Target: a formation energy of -0.320 eV/atom, within 0.020 eV/atom. Candidates: 12 crystals that contain tungsten. Method: PET-OMat-S in UPET 0.3.1, one candidate per run.

Values of mean nearest-neighbour distance for each candidate, from earlier calculations, are listed below.

| candidate | structure | mean nearest-neighbour distance (Å) |
|---|---|---|
| CoWP | Pnma | 2.253 |
| AlW | WC type | 2.773 |
| W3Si4Ge2 | Fmm2 | 2.624 |
| WSnTe8 | P422 | 2.883 |
| CdW6SiSe6 | P-6 | 2.695 |
| NbCrW2N4 | P3m1 | 2.149 |
| NbW7 | P-4m2 | 2.623 |
| TiTaWC3 | C2/c | 2.180 |
| TaWMo | Fmm2 | 2.739 |
| TiPtRuW | P4mm | 2.597 |
| HfVWC3 | P3m1 | 2.171 |
| NbVW2Si4Ge4 | Pmma | 2.638 |

Earlier results for crystals that contain tungsten show that those with a larger mean nearest-neighbour distance mostly have a higher formation energy. This guides the choice of candidates.

First run: CdW6SiSe6, with a formation energy of -0.033 eV/atom. Above target. Next is CoWP, with a smaller mean nearest-neighbour distance (2.253 Å). Result: -0.447 eV/atom. The result falls short of the target. The next candidate has a larger mean nearest-neighbour distance: TiPtRuW (2.597 Å), which gives -0.315 eV/atom. With this result the target of -0.320 eV/atom is met. This is the crystal sought.